We want to know at which strain along [010] under uniaxial stress the uniaxial stress of AlIn5As6 (Cm) comes to 1.46 GPa, allowing a deviation of 0.10 GPa. Calculations with PBEsol in VASP give the answer. Keep in mind that the settings are fixed in advance. Only -2, -1, +1 and +2 % can be used.

The first run, at −2 %, gives −1.53 GPa. At this point the value is too low. It is known that more stretching needs more tensile stress, so the search moves to +1 %. The result there is 0.69 GPa. If we draw a straight line through the last two results, it meets the target at roughly +2.0 %. We use the closest setting, +2 %, and obtain 1.42 GPa. That is close enough to 1.46 GPa, and no further runs are needed.